For In2SeS (P-3m1), we search for the biaxial strain in the (0001) plane that yields a mean nearest-neighbour distance of 2.5939 Å within 0.0009 Å, running PBE+D3(BJ) calculations in GPAW. We restrict the runs to -0.5, 0, +0.5 and +1 %, and no intermediate settings are computed.

The search starts at +0.5 %, where the result is 2.5964 Å.

The search now has a value that is too high. Because stretching a crystal usually moves its atoms apart, it turns to 0 %, and this run produces 2.5919 Å.

The neighbouring settings 0 % and +0.5 % give results on either side of 2.5939 Å, but neither falls within the tolerance. The closer of the two is 0 %, with 2.5919 Å. A straight line between the two results reaches the target at about +0.22 %.